Of 12 crystals of three elements, the one whose maximum zone-centre phonon frequency without LO shift equals 376.09 cm⁻¹ to within 9.00 cm⁻¹ is to be identified. Calculations are done singly, with GFN1-xTB using tblite 0.8.0.

The following table gives the known mean atomic mass of each candidate.

```
candidate  structure  mean atomic mass (u)
Al2AsP         F-43m                    40
Al5AsP4        I-4m2                    33
B2AsN           P3m1                    28
In3AsP2           Cc                    80
Ga3In2P5          C2                    59
SiGe5Sn4        Imm2                    87
Al4Ga3As7        R3m                    60
Ga3In2As5        R3m                    81
ZrV4N5        I4/mmm                    37
Al2In3P5       I-4m2                    55
Si2Ge3Sn        Imm2                    65
In5As3P2         R3m                    86
```

Among crystals of three elements, a higher mean atomic mass has in earlier results mostly gone with a lower maximum zone-centre phonon frequency without LO shift, and the selection is made accordingly.

The search began with B2AsN. Its maximum zone-centre phonon frequency without LO shift came out as 906.09 cm⁻¹.

The result exceeds the target. The next candidate is therefore In5As3P2, whose mean atomic mass is higher at 86 u. Its result was 342.29 cm⁻¹.

Drawing a straight line through the previous two results pointed to a mean atomic mass of about 83 u. Among those left, Ga3In2As5 (81 u) was closest. Its result was 259.42 cm⁻¹.

For Ga3In2As5, the result moved in the wrong direction. This shows that the mean atomic mass is not all that matters. The search continues with the remaining candidates. As the value is too low, the search moved to a lower mean atomic mass, choosing Si2Ge3Sn (65 u). The calculation gave 351.47 cm⁻¹.

A linear estimate from the last two results placed the target at a mean atomic mass of about 61 u. The nearest candidate left was Al4Ga3As7 (60 u), which gave 362.18 cm⁻¹.

The straight line through the two latest results met the target at a mean atomic mass of about 54 u, and Al2In3P5, at 55 u, was the nearest candidate left. It gave 376.00 cm⁻¹.

The result matches the target of 376.09 cm⁻¹, so this is the crystal that was looked for. The search took six runs.